**Screening films that contain indium for a chosen value of the surface energy**

Among 12 films that contain indium, the aim is to find one with a surface energy of 0.89 J/m², within 0.05 J/m², calculating one candidate at a time with PET-MAD-S 1.6 in UPET. From earlier calculations, the mean nearest-neighbour distance is available for every candidate. These values appear in the table that follows.

<table>
<tr><th>candidate</th><th>crystal structure</th><th>film</th><th>mean nearest-neighbour distance (Å)</th></tr>
<tr><td>InAlSb2(11-20)</td><td>R3m</td><td>4.5 Å</td><td>2.67</td></tr>
<tr><td>AlGaInP3(010)</td><td>Cm</td><td>4.0 Å</td><td>2.33</td></tr>
<tr><td>In2CS(11-20)</td><td>R3m</td><td>7.6 Å</td><td>2.24</td></tr>
<tr><td>InCl(100)</td><td>Cmcm</td><td>6.4 Å</td><td>2.74</td></tr>
<tr><td>LuInCu2(110)</td><td>Heusler</td><td>4.6 Å</td><td>2.72</td></tr>
<tr><td>InCuSe2(110)</td><td>I-42d</td><td>4.1 Å</td><td>2.43</td></tr>
<tr><td>InTlTe2(101)</td><td>I4/mcm</td><td>10.9 Å</td><td>2.92</td></tr>
<tr><td>GaInAsN(11-20)</td><td>R3m</td><td>3.8 Å</td><td>2.04</td></tr>
<tr><td>AlGa3In2N6(10-10)</td><td>P31m</td><td>9.9 Å</td><td>1.93</td></tr>
<tr><td>In2Ag(101)</td><td>I4/mcm</td><td>6.6 Å</td><td>2.85</td></tr>
<tr><td>Al2In3As2P3(11-20)</td><td>R3m</td><td>4.1 Å</td><td>2.40</td></tr>
<tr><td>Ga2InN3(110)</td><td>Cmc2_1</td><td>9.9 Å</td><td>1.94</td></tr>
</table>

The choice of the next candidate draws on earlier results for films that contain indium: there, a larger mean nearest-neighbour distance mostly accompanies a lower surface energy.

With AlGaInP3(010) as the first candidate, the result is 0.69 J/m².

Since the value is too low, a crystal with a smaller mean nearest-neighbour distance is chosen next. This is In2CS(11-20), with 2.24 Å, and it gives 0.89 J/m².

This crystal is therefore the one that was sought.